Question: at which pressure does the density of Mn2Ga5 (P4/mbm) reach 7.752 g/cm³, within 0.030 g/cm³? Calculations with PBEsol in GPAW 26.7.0 answer it. We can run at 0, 3, 6 and 12 GPa only.

The search starts at 6 GPa, which gives 7.930 g/cm³.

The value so far is too high. Since pressure raises the density, the next run uses 3 GPa, which gives 7.766 g/cm³.

With this result inside the tolerance, the search is complete.